So, for HfN (rock salt), we're looking for the biaxial strain in the (001) plane where the density comes out at 14.14 g/cm³, within 0.03 g/cm³. Each run is a PBE calculation in the unnamed code. Our options for the calculation are -2.4, -1.6, -0.8 and 0 %. Any answer has to be one of these.

First we try 0 %, which gives 13.59 g/cm³.

With the value too low, and given that stretching a crystal usually lowers its density, the next setting to try is −0.8 %. It gives 13.77 g/cm³.

Put a straight line through the last two results and it crosses the target around −2.44 %. The closest setting on offer is −2.4 %, which gives 14.14 g/cm³.

So we are within the tolerance of the target and can stop here.